Selection by elastic constant C13 within a set of crystals that contain gallium

We look for a crystal among 11 crystals that contain gallium whose elastic constant C13 is 97.56 GPa, to within 3.00 GPa. Each candidate is calculated in turn, using MACE-MPA-0 in MACE.

Earlier calculations provide one mean nearest-neighbour distance per candidate. The table lists these values.

| candidate | structure | mean nearest-neighbour distance (Å) |
|---|---|---|
| AlGa2Bi3 | I-4m2 | 2.77 |
| Sc2GaInSe6 | R3 | 2.63 |
| Zn3Ga2O6 | R3m | 1.98 |
| Ga2Ge | I4/mcm | 2.72 |
| GaBAsN | P3m1 | 1.83 |
| Ca2LiGaO4 | P4/mmm | 2.06 |
| AlGaB2N4 | P-42m | 1.71 |
| GaAlSb2 | P3m1 | 2.69 |
| Al2Ga2Fe7 | P-6m2 | 2.40 |
| Gd2AlGaO6 | R3 | 2.02 |
| Al4Ga2As5P | P3m1 | 2.46 |

Within crystals that contain gallium, the mean nearest-neighbour distances and elastic constants C13 from earlier results mostly move in opposite directions. A larger mean nearest-neighbour distance thus points to a lower elastic constant C13. This guides which candidate is tried next.

The search begins with Ga2Ge, which gives an elastic constant C13 of 50.39 GPa. The result falls short of the target. So we choose Al2Ga2Fe7, whose mean nearest-neighbour distance is smaller at 2.40 Å. Its result is 48.24 GPa. The result for Al2Ga2Fe7 moved away from the target, against the rule of thumb. So mean nearest-neighbour distance is not all that counts. Since the value is too low, we choose Zn3Ga2O6, with a smaller mean nearest-neighbour distance of 1.98 Å. The calculation gives 97.05 GPa. This crystal meets the requirement. The search ends after three runs.